**Finding the strain along [001] under uniaxial stress that gives EuNb2O6 (P4/mmm) the wanted transverse strain**

Using PBEsol in VASP, I search for the strain along [001] under uniaxial stress at which the transverse strain of EuNb2O6 (P4/mmm) equals −0.253 %, within 0.050 %. The settings at which I am able to carry out runs are -2, -1, +1 and +2 %.

I start with a run at +2 % and obtain −0.547 %. My result is too low at this point. Since a crystal that is stretched in one direction usually shrinks across it, the next setting should be −1 %. It gives 0.266 %.

Fitting a straight line through the two latest runs, I estimate +0.9 %. At +1 %, the closest setting available, the value is −0.271 %. This is within the tolerance, so the search ends here.

The following table gives all of these runs in the order in which I made them.

```json
[
  {"strain (%)": 2, "transverse strain (%)": -0.547},
  {"strain (%)": -1, "transverse strain (%)": 0.266},
  {"strain (%)": 1, "transverse strain (%)": -0.271}
]
```